## Adjusting biaxial strain in the (001) plane to reach a target density in Al2WMo (C2/m)

Calculations at the PBEsol level in VASP 6.6.1 are used here to find at which biaxial strain in the (001) plane the density of Al2WMo (C2/m) equals 9.10 g/cm³, within 0.03 g/cm³. The available settings are -2, -1, 0, +1 and +2 %, and runs at settings in between are not possible.

At 0 %, the first result is 9.23 g/cm³. Our value at this stage is too high, and stretching a crystal usually lowers its density. The next setting is therefore +2 %, with a result of 8.98 g/cm³. From the last two runs, a straight line puts the target at about +1.0 %. Closest to that is +1 %, with a result of 9.11 g/cm³. The search is complete after three runs, since the value meets the tolerance.